Screening crystals of four elements for a given effective electron mass

The aim is to find which of 11 crystals of four elements has an effective electron mass of 0.083 mₑ, within 0.020 mₑ. The effective electron mass is calculated with RPBE in SIESTA, one candidate at a time. The following table summarizes the minimum direct gap of the candidates, as obtained in earlier calculations.

```
candidate   structure  minimum direct gap (eV)
ZrTiSn2O6        Amm2                     1.72
Al3SbAsP         P3m1                     0.62
GaCuSeS            Cc                     0.39
ScAlCu2O4       P-3m1                     2.16
AlGaInP3         P3m1                     1.04
Mg2ZnCdO4        P4mm                     1.84
HfSi2GeO8        Immm                     1.74
Cd3SnSe2S2       P3m1                     1.03
LiPdClO6         P312                     1.24
Zn3Be3Se5S       P3m1                     2.14
LaGa2BiO6         R32                     2.35
```

Among crystals of four elements, a larger minimum direct gap has mostly gone with a larger effective electron mass in earlier results, and the search makes use of this.

The calculation for Cd3SnSe2S2, the first candidate, gives 0.250 mₑ. Because the last result is too high, the search moves to a crystal with a smaller minimum direct gap, namely Al3SbAsP (0.62 eV). The result is 0.155 mₑ. Since the result is above the target, a crystal with a smaller minimum direct gap is chosen next. This is GaCuSeS, whose minimum direct gap is 0.39 eV, and its result is 0.082 mₑ. This crystal meets the target of 0.083 mₑ within the tolerance, and the search ends after three runs.